## Finding the biaxial strain in the (0001) plane that gives Pt2SnS6 (P-31m) a chosen effective hole mass

We look for the biaxial strain in the (0001) plane at which Pt2SnS6 (P-31m) has an effective hole mass of 0.73 mₑ, within 0.01 mₑ, using rev-vdW-DF2 in CP2K. Runs are possible only at the following settings: -1, 0, +1 and +2 %.

Starting at 0 %, we get 0.68 mₑ. Too low so far, and with one point the direction is unknown. The run at -1 % gives 0.73 mₑ. This is within the tolerance, so the search ends here.